Tuning CsCdF3 (cubic perovskite) to a set in-plane stress through the biaxial strain in the (001) plane

This entry searches for the biaxial strain in the (001) plane at which CsCdF3 (cubic perovskite) has an in-plane stress of -1.95 GPa, within 0.30 GPa. All runs use r2SCAN in GPAW. Runs are available only at -2, -1, +1 and +2 %.

Starting at -1 % gives -1.36 GPa.

Current value: too high. It is known that more stretching needs more tensile stress. That points to -2 %, which gives -2.96 GPa. The search ends without a match. -2 % and -1 % are neighbours, and -1.95 GPa falls between their results. Neither is close enough. Closest: -1 % at -1.36 GPa. Linear interpolation puts the target near -1.4 %.